Goal: a density of states near the Fermi level of 1.2 states/eV per atom, within 0.1 states/eV per atom, among 10 films that contain platinum. The density of states near the Fermi level comes from PBE calculations in SIESTA, one candidate at a time.

The following table shows the mean nearest-neighbour distance of the candidates, as obtained in earlier calculations.

| candidate | crystal structure | film | mean nearest-neighbour distance (Å) |
|---|---|---|---|
| Zr4Zn2PdPt(110) | – | 10 Å, Pt at the surface | 2.8280 |
| Ni2PtSi3(001) | – | 8 Å, Pt at the surface | 2.3151 |
| AlCoNi3Pt(100) | – | 13 Å, Al at the surface | 2.5015 |
| NiPtSi2(100) | Pmn2_1 | 7.0 Å | 2.3307 |
| Pd2Pt4Mo3(001) | – | 12 Å, Pd at the surface | 2.7367 |
| Pt3Ge(010) | C2/m | 11.7 Å | 2.5291 |
| TiPtSi2(010) | – | 13 Å, Pt at the surface | 2.4992 |
| AuPt3(001) | C2/c | 6.9 Å | 2.7541 |
| NiPt2IrSi4(110) | – | 9 Å, Ir at the surface | 2.3609 |
| Cu6Pt(100) | C2/m | 4.3 Å | 2.5197 |

For films that contain platinum, those whose mean nearest-neighbour distance is larger have mostly had a density of states near the Fermi level that is higher as well, according to earlier results. That guides which candidate comes next. Starting with Ni2PtSi3(001), the density of states near the Fermi level is 0.3 states/eV per atom. The result is below the target. I turn to a crystal with a larger mean nearest-neighbour distance, Pd2Pt4Mo3(001) (2.7367 Å), which gives 1.0 states/eV per atom. Too low, so I pick Zr4Zn2PdPt(110), whose mean nearest-neighbour distance is larger at 2.8280 Å. Its result is 1.2 states/eV per atom. This is the crystal that was looked for, so the search ends here.